Using r2SCAN in the unnamed plane-wave code, we look for the pressure at which the lattice parameter a of Ti2Pb2P3Cl3 (P-6m2) equals 6.301 Å to within 0.004 Å. Keep in mind that calculations are available only at 0, 0.5, 1 and 1.5 GPa, so the answer has to be one of these settings.

A first run at 0.5 GPa gives 6.328 Å.

So far the result is too high. Recall that pressure usually shortens the lattice parameters. Following that, we try 1 GPa next and obtain 6.301 Å.

That is close enough to the target of 6.301 Å, and the search ends after two runs.